We ask at which strain along [001] under uniaxial stress the transverse strain of NiPt3Si2Ge2 (Pm) reaches 0.4 %, within 0.1 %, and answer with PBEsol calculations in GPAW. The answer has to come from a fixed set of settings, because runs are possible only at -2.4, -1.2, +1.2 and +2.4 %.

Our first setting is -2.4 %. It gives 0.8 %.
So far the result is too high. We know that a crystal that is stretched in one direction usually shrinks across it. This points us to -1.2 %, and the run there gives 0.4 %.
That value lies close enough to the target, 0.4 %, and we stop after two runs.